We look among 11 crystals that contain strontium for one with a bulk modulus of 70.8 GPa, within 3.0 GPa. The bulk modulus is calculated with PET-OMat-S in UPET, one candidate after another.

For each candidate, the mean nearest-neighbour distance is already known from earlier calculations, and we list it below.

| candidate | mean nearest-neighbour distance (Å) |
|---|---|
| Sr2CrAgO4 (P4/mmm) | 2.24 |
| BaSrMg4 (P6_3mc) | 3.41 |
| SrFeSnAsO6 (R3) | 2.01 |
| SrZrSi2 (Amm2) | 2.69 |
| SrZnPdGe2 (I-4m2) | 2.73 |
| SrAuH3 (cubic perovskite) | 2.15 |
| SrZrPd2As2 (R3m) | 2.67 |
| Sr4P3 (I-43d) | 3.06 |
| Sr2Cd5Pt5 (P-6m2) | 2.88 |
| SrHg (CsCl type) | 3.48 |
| Sr2MnFeO6 (Fm-3m) | 2.10 |

To guide the choice, we rely on earlier results for crystals that contain strontium: in these, a larger mean nearest-neighbour distance is mostly found together with a lower bulk modulus.

The first candidate is Sr2MnFeO6. Its bulk modulus is 123.2 GPa. Since the value is too high, we choose Sr4P3, which has a larger mean nearest-neighbour distance of 3.06 Å. The calculation yields 38.2 GPa. From a straight line through the two latest results, the target should be near a mean nearest-neighbour distance of 2.69 Å. The nearest candidate left is SrZrSi2, at 2.69 Å, with a result of 53.1 GPa. If the value changed linearly with the mean nearest-neighbour distance, the target would lie at about 2.25 Å. Of the candidates still open, Sr2CrAgO4 (2.24 Å) is the closest, and it gives 96.7 GPa. A straight line through the last two results puts the target at a mean nearest-neighbour distance of about 2.51 Å. Of the candidates left, SrZrPd2As2 comes nearest, at 2.67 Å, and it gives 72.1 GPa. Since the result falls within the tolerance, the search ends with this crystal.